Finding the strain along [100] under uniaxial stress that gives PtSi2SnC2 (Imm2) a target volume per atom

Target: a volume per atom of 14.498 Å³ ± 0.020 Å³ for PtSi2SnC2 (Imm2). The setting varied is strain along [100] under uniaxial stress, and each run is a PBE calculation in the unnamed plane-wave code. The available settings are limited to -1, 0, +1 and +2 %.

Starting at 0 %, the value obtained is 14.362 Å³. The current value is too low, and stretching a crystal usually gives it more volume. The search therefore continued with +1 %, which produced 14.459 Å³.

That moved towards the target without reaching it. Going further, to +2 %, yields 14.556 Å³. The search ends without a match. The target of 14.498 Å³ lies between the results for +1 % and +2 %, which are neighbours among the available settings, yet both are outside the tolerance. +1 % comes closest with 14.459 Å³. Interpolating linearly gives roughly +1.4 %.